Search over biaxial strain in the plane normal to [001] for Ir (fcc). Target shortest interatomic distance: 2.741 Å within 0.002 Å. Each run is a PBE calculation in the unnamed plane-wave code. The available settings are -1.51, -1.43, 0 and +1.28 %. No others can be run.

At 0 %, the first calculation gives 2.737 Å. The result is too low. From physics, stretching a crystal usually moves its atoms apart. That points to +1.28 % as the next setting. +1.28 % gives 2.742 Å. This lies within the tolerance. The search ends. An interpolated estimate for exactly 2.741 Å: about +1.0240 %.